Which pressure gives Al3B5N8 (P3m1) a density of 2.609 g/cm³, within 0.008 g/cm³? Calculations with r2SCAN+D3(BJ), carried out in VASP, settle this. Calculations are available only at 0, 1, 2 and 3 GPa.

The search begins at 3 GPa, which yields 2.708 g/cm³.
The value so far is too high. It is known that pressure raises the density. The next run therefore uses 1 GPa, which gives 2.611 g/cm³.
The target of 2.609 g/cm³ is thus met within the tolerance. The search ends after two runs.